## Biaxial strain in the (11-20) plane as a route to a target density in CdS (NiAs type)

The aim is to find the biaxial strain in the (11-20) plane at which CdS (NiAs type) has a density of 5.585 g/cm³, within 0.008 g/cm³. Each run is a PBE calculation in ABINIT. The search is limited to the settings 0, +1, +2 and +3 %, since runs are possible there and nowhere else.

The first setting is 0 %, and it gives 5.690 g/cm³. So far the result is too high. It is known that stretching a crystal usually lowers its density. This points to +1 % as the next setting, which gives 5.640 g/cm³.

A straight line through the last two runs reaches the target at about +2.1 %. The nearest available setting is +2 %, which gives 5.585 g/cm³. This is within the tolerance, and the search ends after three runs.

The following table gives each run in sequence, from first to last.

```json
[
  {"strain (%)": 0, "density (g/cm³)": 5.690},
  {"strain (%)": 1, "density (g/cm³)": 5.640},
  {"strain (%)": 2, "density (g/cm³)": 5.585}
]
```